Target: a bulk modulus of 147.52 GPa, within 5.00 GPa, among 11 crystals that contain aluminium. Candidates are computed one by one using PET-OMat-S in UPET 0.3.1.

Earlier calculations give the formation energy of each candidate:

```
candidate    structure  formation energy (eV/atom)
Al4Co2NiPt      P4/mmm                      −0.691
TiAlCN          P4/mmm                      −0.871
TiAlCu            I4mm                      −0.298
Al2GaSb3          P3m1                      −0.144
AlCo2Ag3          P2/m                       0.184
AlCoCuPt          P4mm                      −0.261
YScAlN3           Cmmm                      −1.434
AlFeNiAg         F-43m                      −0.007
AlAuTe2           P3m1                      −0.218
Al3In5Sb6P2         Pm                      −0.147
Al3InNi4         Im-3m                      −0.447
```

Following earlier results for crystals that contain aluminium, in which a higher formation energy mostly came with a lower bulk modulus, the choice is made accordingly.

For AlAuTe2, the first candidate, the result is 42.25 GPa. Too low. Next is TiAlCN, with the lower formation energy of −0.871 eV/atom, giving 243.93 GPa. By a straight line through the last two results, the target lies at a formation energy of about −0.559 eV/atom. The closest remaining crystal, Al3InNi4 (−0.447 eV/atom), gives 148.00 GPa. The result is within tolerance, so this is the crystal sought, and the search ends after three runs.